Finding the pressure that gives NbN (WC type) a desired lattice parameter a

Using VASP with r2SCAN, we looked for the pressure at which NbN (WC type) attains a lattice parameter a of 2.945 Å, accepting results within 0.001 Å. Runs are available at 0, 2.5, 5 and 10 GPa and at no other settings.

A first run at 0 GPa returns 2.953 Å. The value so far is too high. Since pressure usually shortens the lattice parameters, the next run moved to 5 GPa, which gave 2.938 Å. The linear estimate based on the last two runs is about 2.7 GPa. Running at 2.5 GPa, the nearest setting on offer, gives 2.945 Å. That result lies within the tolerance, and no further runs were needed. The search took three runs in total.

The following table brings together each of these runs in the order they were made.

```
pressure (GPa)  a (Å)
0               2.953
5               2.938
2.5             2.945
```